At which shear strain between [001] and [100] does the band gap of YAlGaN3 (Cm) reach 2.15 eV, within 0.01 eV? Calculations with PBEsol in Quantum ESPRESSO 7.5 answer this. Runs could be performed at 0, +1.5, +3 and +4.5 % and at no other settings.

To begin with, a run at 0 % gives 2.27 eV. With the first run placed at the extreme end of the range and its result too high, the search could only move in one direction. +3 % was therefore tried next, giving 2.20 eV. A straight line through the last two runs reaches the target at about +5.1 %. The nearest available setting is +4.5 %, which gives 2.15 eV. Since this is within the tolerance of the target value, the search was complete after three runs.